Task: find the pressure that gives In2TeSe (P4/mmm) a mean nearest-neighbour distance of 3.080 Å, within 0.004 Å. The answer comes from LDA calculations done in CP2K. Runs can only be done at 0, 1.5, 3 and 6 GPa.

The first setting is 0 GPa, and it gives 3.126 Å. The current result is too high, and pressure usually brings the atoms closer together. The search therefore continues with 1.5 GPa, which gives 3.101 Å. A straight line through the last two points crosses the target at about 2.8 GPa. Of the available settings, 3 GPa is nearest. It gives 3.078 Å. That lies within the tolerance around the target of 3.080 Å. The search stops here.